Among 13 crystals that contain gold, the crystal with a density of states near the Fermi level of 0.382 states/eV per atom, within 0.020 states/eV per atom, was searched for by calculating candidates individually with PBEsol in GPAW. Prior to these calculations, all structures were relaxed with LDA. The candidates and their known mean atomic masses are listed in the table below.

```json
[
  {"candidate": "Al3CoAu", "structure": "P3m1", "mean atomic mass (u)": 67.4},
  {"candidate": "Tl3CoAu", "structure": "P3m1", "mean atomic mass (u)": 173.8},
  {"candidate": "InAu2As", "structure": "Pmn2_1", "mean atomic mass (u)": 145.9},
  {"candidate": "Ga3CoAu", "structure": "P3m1", "mean atomic mass (u)": 93.0},
  {"candidate": "Ni2AuPtSi2", "structure": "P3m1", "mean atomic mass (u)": 94.3},
  {"candidate": "Zn3CoAu", "structure": "P3m1", "mean atomic mass (u)": 90.4},
  {"candidate": "AgAuSb2", "structure": "Cmmm", "mean atomic mass (u)": 137.1},
  {"candidate": "CoAuPb4", "structure": "I422", "mean atomic mass (u)": 180.8},
  {"candidate": "CuAuSb2", "structure": "Cmmm", "mean atomic mass (u)": 126.0},
  {"candidate": "LaGa3Au", "structure": "I-4m2", "mean atomic mass (u)": 109.0},
  {"candidate": "In3CoAu", "structure": "P3m1", "mean atomic mass (u)": 120.1},
  {"candidate": "Co3Au3Sn2", "structure": "R3m", "mean atomic mass (u)": 125.6},
  {"candidate": "Ag2Au2PdSb", "structure": "P-4m2", "mean atomic mass (u)": 139.6}
]
```

The selection relied on a trend seen in earlier results for crystals that contain gold, in which a higher mean atomic mass usually accompanies a higher density of states near the Fermi level. LaGa3Au was calculated first, with a density of states near the Fermi level of 0.259 states/eV per atom. The result lies below the target. The next candidate, CuAuSb2, has a higher mean atomic mass (126.0 u) and gave 0.394 states/eV per atom. As the value lies within the tolerance, this is the crystal sought, found after two runs.